**Picking one of the crystals of space group P3m1 that contain selenium by its minimum optical phonon frequency**

The aim is to find, among 8 crystals of space group P3m1 that contain selenium, one with a minimum optical phonon frequency of 25.14 cm⁻¹, to within 0.80 cm⁻¹. Candidates are calculated one after another with PBE+D3(BJ), using CP2K. Earlier calculations give the following values of mean nearest-neighbour distance for the candidates.

```
candidate  mean nearest-neighbour distance (Å)
GeSeS                                   2.4903
Ge2SeS3                                 2.4517
ZnHgSe2                                 2.5206
Hg2SeS                                  2.6082
Sn2SeS3                                 2.6291
Cd2TeSe                                 2.7020
Cd2HgSeS2                               2.5741
Hg2TeSe                                 2.7283
```

The choice is guided by a trend seen earlier for crystals of space group P3m1 that contain selenium. Those with a larger mean nearest-neighbour distance mostly show a lower minimum optical phonon frequency.

The first candidate is Sn2SeS3, with a minimum optical phonon frequency of 32.38 cm⁻¹. Too high, so a larger mean nearest-neighbour distance is wanted next. Cd2TeSe, with 2.7020 Å, gives 25.29 cm⁻¹. The result is within the tolerance. This is the crystal we were searching for.